Which of these 13 crystals of space group P2 has a density of 5.62 g/cm³, to within 0.10 g/cm³? We work through them one at a time with PBEsol in VASP.

We have the mean atomic mass for all candidates in hand. Here it is.

```
candidate,mean atomic mass (u)
ZrTiV4Si12,37.8
TaNbSi4,64.4
AgAuSn6Bi2,143.5
HgZnTe2,130.3
InAgW2O8,59.9
MgZn2CdSe2S2,61.2
ZrTaWMoSi8,64.7
ScNb2InO8,39.5
ZnHg5SeS5,109.0
Ca2AgAu3Si2S8,68.2
ZrHfTiSnO8,47.0
ZrTi3O8,30.2
ZrMoSi4,49.9
```

To pick candidates we lean on earlier results for crystals of space group P2: those with a higher mean atomic mass mostly have a higher density.

We start with ZrTiV4Si12, which gives 4.71 g/cm³. To bring the value up we choose a higher mean atomic mass: InAgW2O8 has 59.9 u and gives 8.04 g/cm³. Fitting a straight line to the last two results gives an estimated mean atomic mass of 43.8 u. ZrHfTiSnO8, at 47.0 u, is the best match left. It yields 5.86 g/cm³. Above target, so we go to ScNb2InO8, whose mean atomic mass is lower at 39.5 u. Result: 5.55 g/cm³. This is close enough to the target of 5.62 g/cm³, and the search ends with this crystal after four runs.